A crystal is sought among 11 crystals that contain sulfur whose minimum direct gap lies within 0.09 eV of 2.41 eV. The candidates are calculated in turn with HSE06@PBE, run in GPAW. The structures used here come from an earlier relaxation with PBEsol.

For all candidates the mean atomic mass is known in advance:

| candidate | structure | mean atomic mass (u) |
|---|---|---|
| BaS | NiAs type | 84.7 |
| HgPbSeS | P3m1 | 129.7 |
| MgZn5S6 | P3m1 | 45.3 |
| ZrHfS4 | P2_1/c | 66.3 |
| Na2Cd3S4 | P-43m | 56.8 |
| ZnS | P3m1 | 48.7 |
| Y2SO2 | P-3m1 | 48.4 |
| MgZn2HgS4 | P3m1 | 60.5 |
| Zn2SnS3 | P3m1 | 57.6 |
| ZnCd2SeS2 | P3m1 | 72.2 |
| Ga2HgS4 | I-4 | 66.9 |

For crystals that contain sulfur, earlier results suggest that a higher mean atomic mass usually comes with a smaller minimum direct gap, so the choice follows that trend. First, ZnS is calculated, with a minimum direct gap of 3.43 eV. The result is above the target. The next candidate should have a higher mean atomic mass, and ZnCd2SeS2 (mean atomic mass 72.2 u) gives 1.58 eV. A straight line through the last two results puts the target at a mean atomic mass of about 61.7 u. Of the remaining candidates, MgZn2HgS4 comes nearest (60.5 u) and gives 2.02 eV. The value is too low. Moving to a lower mean atomic mass, we calculate Na2Cd3S4, whose mean atomic mass is 56.8 u, and obtain 2.35 eV. Since this value is within the tolerance of the target, the crystal is the one sought, found after four runs.